## Searching among mercury-doped crystals for a wanted change in volume per atom

In this part I wanted to find out which of 9 mercury-doped crystals has a change in volume per atom of 0.43 %, within 0.10 %. I calculated the change in volume per atom for one candidate at a time with r2SCAN+D3(BJ) in the unnamed code. For each candidate, the distance to the site's neighbours is known from earlier calculations, as shown in the following table.

```
candidate    crystal structure                      defect  mean distance to neighbours (Å)
AlGa3O6                     R3  Hg-doped, cell of 40 atoms                            2.227
InAs               zinc blende  Hg-doped, cell of 32 atoms                            2.623
GaInCuAgSe4                I-4  Hg-doped, cell of 32 atoms                            2.650
GaS                       R-3m  Hg-doped, cell of 28 atoms                            2.560
AlGa5In2Se8               P3m1  Hg-doped, cell of 64 atoms                            2.622
CdAg5Sn2                  Pmm2  Hg-doped, cell of 32 atoms                            3.037
ZnS                     P6_3mc  Hg-doped, cell of 48 atoms                            2.497
ZnCdSi2As4                 I-4  Hg-doped, cell of 64 atoms                            2.617
BP                    wurtzite  Hg-doped, cell of 72 atoms                            2.309
```

I chose the next candidate based on earlier results for mercury-doped crystals, where a larger distance to the site's neighbours usually comes with a smaller change in volume per atom. My first calculation was for Hg-doped AlGa5In2Se8, with a result of -0.14 %. Because the result was too low, I looked for a smaller distance to the site's neighbours and chose Hg-doped ZnS at 2.497 Å. I got 1.20 %. The straight line through the two most recent results meets the target at a distance to the site's neighbours of about 2.569 Å. The nearest candidate still left was Hg-doped GaS (2.560 Å), which gave 0.40 %. That meets the target of 0.43 % within the tolerance, so this is the crystal I wanted, found after three runs.